Searching crystals of space group I-4m2 for a given density

The search covers 9 crystals of space group I-4m2, looking for a density of 4.683 g/cm³ give or take 0.200 g/cm³. Each candidate is calculated in turn, with optB86b-vdW in VASP 6.6.1. The candidates, with their known mean atomic mass:

| candidate | mean atomic mass (u) |
|---|---|
| Mg5Se3S2 | 42.3 |
| MgScSe2I | 70.8 |
| AlGa2N3 | 34.7 |
| Zn5Se3S2 | 62.8 |
| Li2MgZrO4 | 24.2 |
| GaIn2Sb2P | 95.6 |
| GaPb | 138.5 |
| TaAl2Ni | 73.4 |
| AlB2N3 | 15.1 |

Earlier results for crystals of space group I-4m2 show that those with a higher mean atomic mass mostly have a higher density. This guides the choice here, though the rule is drawn from crystals of space group I-4m2 only.

Mg5Se3S2 is calculated first and gives 2.821 g/cm³. Since the value is too low, TaAl2Ni is chosen for its higher mean atomic mass of 73.4 u. Its result is 8.343 g/cm³. A straight line through the last two results puts the target at a mean atomic mass of about 52.8 u. Of those left, Zn5Se3S2 comes nearest (62.8 u) and gives 4.806 g/cm³. That result meets the target of 4.683 g/cm³, and the search stops after three runs.